At what thickness of a hydrogen-capped film with (11-20) faces does the minimum direct gap of Si3Ge (R3m) reach 1.073 eV, to within 0.050 eV? We answer this with calculations using PW91 in VASP 6.6.1. We did not relax the structures with the same method: that step had already been done with PBEsol. The choice is restricted to 3.9, 5.8, 7.8 and 9.7 Å, since these are the only settings at which a run can be made.

The first run, at 3.9 Å, gives 2.139 eV.

An extreme setting was used first, and it produced a value above what we want. The search can only go one way from there. The next run, with 5.8 Å, gives 1.494 eV.

We moved in the right direction, but too little. The next run, further on at 7.8 Å, gives 1.204 eV.

The last step went the right way but not far enough, so we go on to 9.7 Å. This gives 1.043 eV.

The search is finished, since this value is close enough to 1.073 eV. It took four runs.

The following table summarizes each run described so far, keeping the order in which they were made.

| thickness (Å) | minimum direct gap (eV) |
|---|---|
| 3.9 | 2.139 |
| 5.8 | 1.494 |
| 7.8 | 1.204 |
| 9.7 | 1.043 |